Using Quantum ESPRESSO with PBE, we looked for the biaxial strain in the (001) plane at which CaF2 (fluorite) attains a volume per atom of 13.80 Å³, accepting results within 0.02 Å³. Runs are available at -1.5, -1, -0.5 and 0 % and at no other settings.

At 0 %, the starting point, the result is 13.90 Å³. The value so far is too high. Since stretching a crystal usually gives it more volume, the next run moved to -0.5 %, which gave 13.80 Å³. This meets the target of 13.80 Å³ within the tolerance, which concludes the search.